Matching a target band gap within a set of crystals that contain barium

The 12 candidates are crystals that contain barium, and the aim is a band gap of 2.21 eV within 0.10 eV. Calculations use r2SCAN in the unnamed code, one candidate per run. Listed below is the mean atomic mass of each candidate, known beforehand.

```
candidate	mean atomic mass (u)
Ba2CuS3 (P-6)	72.4
BaAlBO3F2 (P-62c)	32.6
BaSrZrTiO6 (P4/nmm)	46.0
BaTiO3 (cubic perovskite)	46.6
BaSr2Ca15 (C2/m)	50.8
Ba2H3S6N (P-62m)	40.3
Ba2SiGeO6 (Fm-3m)	47.1
BaPbO3 (Imma)	78.5
BaHfAl2O6 (P4/mmm)	46.6
BaSrAsCl (P4/mmm)	83.8
BaSi2 (P4_332)	64.5
Ba3C (P6_3/mcm)	106.0
```

Previous results for crystals that contain barium indicate that a higher mean atomic mass mostly comes with a smaller band gap. Candidates were chosen with this in mind.

A first calculation, for BaSi2, gives 0.18 eV.

Below target, so the next candidate has a lower mean atomic mass: BaSrZrTiO6 at 46.0 u, giving 2.86 eV.

A linear estimate from the last two results places the target near a mean atomic mass of 50.5 u. The closest remaining candidate, BaSr2Ca15 at 50.8 u, gives 0.00 eV.

A straight line through the last two points meets the target at a mean atomic mass of about 47.1 u. Ba2SiGeO6 is taken as nearest, at 47.1 u, and gives 0.82 eV.

The value lies below the target. A lower mean atomic mass is therefore sought, and BaTiO3, at 46.6 u, gives 2.17 eV.

The crystal sought has been found.